## Screening crystals that contain indium by formation energy

Which of 12 crystals that contain indium has a formation energy of -1.421 eV/atom, within 0.050 eV/atom? We calculate the formation energy for one candidate at a time, with GAM in VASP 6.6.1.

For all candidates the mean atomic mass is known in advance. Here it is:

| candidate | structure | mean atomic mass (u) |
|---|---|---|
| In6Sb2AsP3 | P3m1 | 91.69 |
| Na2InH4ClO4 | P4/nmm | 22.02 |
| In2CuAgS4 | I-4 | 66.16 |
| Sc2Ga3InN6 | P-3m1 | 41.50 |
| InCo4Sn2Sb | I4/mmm | 88.72 |
| Na2InH4IO4 | P4/nmm | 29.64 |
| GaIn6P7 | R3 | 69.68 |
| InPd6Sn | Fm-3m | 109.01 |
| Zr6In2Ni | P-62m | 92.85 |
| Na2InH4O4F | P4/nmm | 20.65 |
| LiIn2AgS4 | I-4 | 59.09 |
| Sc2Al3InN6 | P-3m1 | 30.81 |

The choice follows a trend from earlier results for crystals that contain indium: a higher mean atomic mass mostly comes with a higher formation energy.

Candidate one is Na2InH4ClO4. The calculation gives -1.285 eV/atom. The result lies above the target. The next candidate needs a lower mean atomic mass. We take Na2InH4O4F (20.65 u) and get -1.394 eV/atom. This is the crystal we are looking for, so the search ends.